The question is which of 13 crystals that contain indium has a refractive index of 1.7, within 0.1. The refractive index is calculated with PBEsol in Quantum ESPRESSO 7.5, one candidate at a time.

For each candidate, the band gap had already been calculated. These values are as follows.

```
candidate    structure  band gap (eV)
Al3InN4             Pm          2.065
Cs2InAgF6        Fm-3m          1.913
In2CdS4         spinel          1.175
CsRbLiInCl6      F-43m          2.867
YAl2InN4           I-4          1.799
Sc2AlInN4        P-4m2          1.769
ScInN2            Pmm2          1.356
YInN2            P-4m2          0.529
AlGa2InP4        P-4m2          1.335
Sc2Ga3InN6       P-3m1          1.407
ZnIn2S4            I-4          1.507
Al2InN3           Immm          2.441
ScAl2InN4         R-3m          1.479
```

Among crystals that contain indium, a larger band gap has in earlier results mostly gone with a lower refractive index, which served as a guide in choosing the next candidate. The initial candidate, YInN2, has a calculated refractive index of 2.7. The result lies above the target, and the search moves to a larger band gap. For YAl2InN4 (1.799 eV) the calculation yields 2.5. This is too high, so a crystal with a larger band gap is taken next: CsRbLiInCl6, with a band gap of 2.867 eV. It gives 1.8. Its result meets the target of 1.7 within the tolerance, which identifies it as the crystal sought.